### Screening crystals that contain palladium for a target volume per atom

To find which of 12 crystals that contain palladium came to a volume per atom of 20.432 Å³, within 0.300 Å³, candidates were calculated singly in GPAW with PBEsol.

Below, the already known mean atomic mass is listed for every candidate.

```json
[
  {"candidate": "ZrNi2PdSi4", "structure": "Pm", "mean atomic mass (u)": 53.4},
  {"candidate": "Hg2Pd", "structure": "P4/mmm", "mean atomic mass (u)": 169.2},
  {"candidate": "InAuPd", "structure": "half-Heusler", "mean atomic mass (u)": 139.4},
  {"candidate": "SrPd2P2", "structure": "I4/mmm", "mean atomic mass (u)": 72.5},
  {"candidate": "CaGa2CdPd", "structure": "P4/nmm", "mean atomic mass (u)": 79.7},
  {"candidate": "Mn2PdPt", "structure": "F-43m", "mean atomic mass (u)": 102.8},
  {"candidate": "Cs2PdPt2Se4", "structure": "Fmmm", "mean atomic mass (u)": 119.8},
  {"candidate": "ZnPdPb2", "structure": "Pmm2", "mean atomic mass (u)": 146.5},
  {"candidate": "CoNiPd2Ge2", "structure": "P-6m2", "mean atomic mass (u)": 79.3},
  {"candidate": "TiNiPd2Ge2", "structure": "P-6m2", "mean atomic mass (u)": 77.4},
  {"candidate": "SrGa2CdPd", "structure": "P4/nmm", "mean atomic mass (u)": 89.2},
  {"candidate": "PdPtSi", "structure": "P-62m", "mean atomic mass (u)": 109.9}
]
```

In earlier results for crystals that contain palladium, those with a higher mean atomic mass tended to have a larger volume per atom. Candidates were chosen with this in mind.

First, ZnPdPb2 was taken, giving a volume per atom of 22.571 Å³. A candidate with a lower mean atomic mass was needed because the result was too high. InAuPd, with 139.4 u, gave 20.416 Å³. With this result the crystal sought was found, and no further candidates were calculated.